We want the biaxial strain in the (0001) plane at which Al2Ga3InAs6 (P31m) has a density of 4.99 g/cm³, give or take 0.01 g/cm³. To find it we run GFN1-xTB calculations with tblite. Keep in mind, though, that runs are possible at -0.8, 0, +0.8 and +1.6 % and nowhere in between.

Our opening run at 0 % yields 4.92 g/cm³. The value so far is too low, and since stretching a crystal usually lowers its density, the next setting to try is -0.8 %, which gives 4.98 g/cm³. This lands close enough to 4.99 g/cm³, so we are done after two runs.